# Choice of biaxial strain in the (0001) plane for a target density of Sc2GaInO6 (R3)

We search for the biaxial strain in the (0001) plane that brings the density of Sc2GaInO6 (R3) to 5.109 g/cm³, within 0.004 g/cm³, using PBE calculations in VASP 6.6.1. Only the settings 0, +0.5, +1 and +1.5 % are accessible to the calculations.

At 0 %, the first run yields 5.196 g/cm³. The current value is too high, and stretching a crystal usually lowers its density. The search therefore moves to +1 %, which yields 5.139 g/cm³. A straight line through the two latest results meets the target near +1.53 %, so +1.5 % is run next. It gives 5.111 g/cm³. With the target of 5.109 g/cm³ met within tolerance, no further run is needed. The search took three runs.